## Protocol: setting the lattice parameter a of ZnHgSeS (R3m) through the pressure

We look for the pressure that brings the lattice parameter a of ZnHgSeS (R3m) to 3.96 Å within 0.01 Å, calculating with optB88-vdW in SIESTA. The possible settings for a run are limited to 0, 1, 2 and 4 GPa, so the answer has to be found among these values.

Run 1 is made at 1 GPa. It gives 4.04 Å. So far the result is too high. It is known that pressure usually shortens the lattice parameters. The search therefore continues with 2 GPa, and the calculation returns 4.01 Å. A straight line through the last two runs reaches the target at about 3.7 GPa. The nearest available setting is 4 GPa, which gives 3.96 Å. That is within the tolerance, and no further run is needed.